Sought here is the pressure that gives BaSrZrHfO6 (Pmmm) a mean nearest-neighbour distance of 2.227 Å within 0.002 Å. The values come from PBEsol in the unnamed plane-wave code. At settings other than 0, 2.5, 5, 7.5 and 10 GPa, no runs can be done.

The search begins at 0 GPa, with a result of 2.239 Å.

It is known that pressure usually brings the atoms closer together. With the current value too high, that points to 2.5 GPa, and the run there gives 2.228 Å. This falls within the tolerance, so the search for 2.227 Å ends with two runs.